**Search over share of Zr replaced by Ti for a target mean nearest-neighbour distance in Zr3HfO8 (P-4m2)**

At which share of Zr replaced by Ti does the mean nearest-neighbour distance of Zr3HfO8 (P-4m2) come to 1.995 Å, to within 0.009 Å? Calculations with PET-MAD-S 1.6 in UPET are used to answer this. Calculations are available only at the following settings: 0, 33.3, 66.7 and 100 %.

A first calculation at 0 % returns 2.067 Å. At the extreme setting used first, the value was too high. This leaves only the settings on one side to be tried. The run at 33.3 % gives 2.021 Å. From the last two runs, a linear estimate puts the target at about 52 %. Of the settings available, 66.7 % lies closest, and there the result is 1.976 Å. No available setting meets the tolerance. The target of 1.995 Å lies between the results for the neighbouring settings 33.3 % and 66.7 %, but neither is close enough. The closer of the two is 66.7 %, with 1.976 Å. Linear interpolation between the two results reaches the target at about 53 %.